# Search over biaxial strain in the (10-10) plane for a given density in TiVCrN3 (P3m1)

This section looks for the biaxial strain in the (10-10) plane at which the density of TiVCrN3 (P3m1) is 6.02 g/cm³, within 0.01 g/cm³. All runs use PBE in VASP 6.6.1. The accessible settings are limited to -1.6, -0.8, 0, +0.8 and +1.6 %, and no intermediate values can be run.

The search starts at 0 %, which gives 5.89 g/cm³. It is known that stretching a crystal usually lowers its density. With the current value too low, the search moves to -1.6 %, and the run returns 6.02 g/cm³. Here the result falls within the tolerance, which concludes the search.